Using PBEsol in the unnamed plane-wave code, the lattice parameter b of Ni3Ir5Ge4 (Pmm2) is calculated at several values of the pressure until it comes to 5.290 Å, within 0.003 Å. Only the following settings can be run: 0, 2, 4 and 6 GPa.

Run 1 is at 0 GPa. It gives 5.325 Å. So far the result is too high. From physics we know that pressure usually shortens the lattice parameters. Following that, the next run is at 2 GPa, which gives 5.306 Å. Drawing a straight line through the last two points puts the target near 3.7 GPa. We run at 4 GPa, the closest setting, and get 5.289 Å. This is within the tolerance, so the search stops here.